Which share of Sn replaced by Zr brings the mean nearest-neighbour distance of SnO2 (rutile) to 2.038 Å, give or take 0.003 Å? The answer comes from rigid-ion Morse calculations in LAMMPS 22 Jul 2025. No values are stored for settings other than 0, 25, 50, 75 and 100 %.

A first calculation at 75 % yields 2.074 Å. At this point the value is too high. To find out which way to go, a run at 100 % is added, and it gives 2.091 Å. Following a straight line through the last two points, the target should be reached near 22 %. At 25 %, the closest available setting, the result is 2.052 Å. That step moved in the right direction without reaching the target. A run at 0 %, further on, gives 2.039 Å. Since this lies within the tolerance of the target, no further runs are needed.

Below is a record of each run described so far, listed in the order in which it was carried out.

| share replaced (%) | mean nearest-neighbour distance (Å) |
|---|---|
| 75 | 2.074 |
| 100 | 2.091 |
| 25 | 2.052 |
| 0 | 2.039 |